Calculations in GPAW 26.7.0 with PBE give the effective electron mass of one candidate at a time. The search covers 11 crystals of space group R-3 that contain oxygen. The target is 2.7 mₑ, within 0.1 mₑ.

Below is the minimum direct gap of each candidate, taken from earlier calculations.

| candidate | minimum direct gap (eV) |
|---|---|
| LuScB2O6 | 4.4 |
| CaSnBi2O6 | 2.8 |
| LaTaPb2O6 | 2.8 |
| SiSn3O8 | 1.1 |
| HfZnIn2O6 | 2.3 |
| ScInO3 | 3.3 |
| Li2TaNbO6 | 2.7 |
| LaTaSn2O6 | 2.6 |
| Li8PbO6 | 2.5 |
| ScAlO3 | 4.5 |
| KV2SbO8 | 2.7 |

Among crystals of space group R-3 that contain oxygen, a larger minimum direct gap mostly goes with a larger effective electron mass. Earlier results show this. We use it to pick the next candidate.

First up: Li2TaNbO6, with an effective electron mass of 0.6 mₑ. That is too low. So a crystal with a larger minimum direct gap comes next: ScAlO3, whose minimum direct gap is 4.5 eV. It gives 2.7 mₑ. That is close enough to 2.7 mₑ. The search ends after two runs.